Which of 11 crystals of space group Pmm2 has a bulk modulus of 65.59 GPa, within 1.00 GPa? I calculate the bulk modulus candidate by candidate with PBEsol in VASP.

For each candidate the volume per atom is available from earlier calculations and is listed here.

```
candidate	volume per atom (Å³)
TaNbP2	15.5
Ga2In2Sb3As	29.9
Al3BSb2As2	23.3
AlGa3SbAs3	24.1
Zn4Te3S	25.6
Al2GaInSb2As2	27.1
GaInSbAs	28.4
GaIn3P4	24.0
Al2InAuP4	21.6
AlGaIn2Sb2As2	28.5
Cd4Te2SeS	30.2
```

Earlier results for crystals of space group Pmm2 show that those with a larger volume per atom mostly have a lower bulk modulus. I use this to guide the choice of the next candidate.

1. I start with GaIn3P4. Its bulk modulus comes out as 70.28 GPa.
2. With the result above the target, I go to a larger volume per atom and calculate AlGa3SbAs3 (24.1 Å³). It gives 65.24 GPa.

This crystal is the one I was looking for, so the search ends here.